Thickness of a film with (110) faces required for a target density of states near the Fermi level in Ti2AlGa (Pmmm)

This record addresses the following question: at which thickness of a film with (110) faces does the density of states near the Fermi level of Ti2AlGa (Pmmm) reach 1.169 states/eV per atom, within 0.020 states/eV per atom? The answer is determined by calculations with PBE in GPAW. Calculations are available only at the following settings: 4.6, 6.9, 9.3 and 11.6 Å.

At 4.6 Å, the initial calculation yields 1.636 states/eV per atom.

A value that is too high at the outermost setting leaves only one direction open. This was the outcome of the first run, and the search continued with 6.9 Å, which gave 1.176 states/eV per atom.

With this result the target of 1.169 states/eV per atom is met within the tolerance, and the search ends.